For MoS2 (3R-MoS2 type), we look for the pressure that gives a density of 8.18 g/cm³ within 0.20 g/cm³, using PBE+D3(BJ) calculations in the unnamed plane-wave code. Runs are possible only at -2, -1, 0, 7, 15, 30, 50, 75 and 100 GPa, and the search therefore stays within this set.

The first run, at 0 GPa, gives 5.15 g/cm³.

So far the value is too low. We know that pressure raises the density. The next run therefore uses 30 GPa and returns 6.56 g/cm³.

The last two runs define a line that meets the target at roughly 64.5 GPa. We take the nearest setting, 75 GPa, and get 7.69 g/cm³.

Drawing a straight line through the last two results, we expect the target at about 94.5 GPa. The run at 100 GPa, the nearest setting, yields 8.17 g/cm³.

The value falls within the tolerance. We stop the search.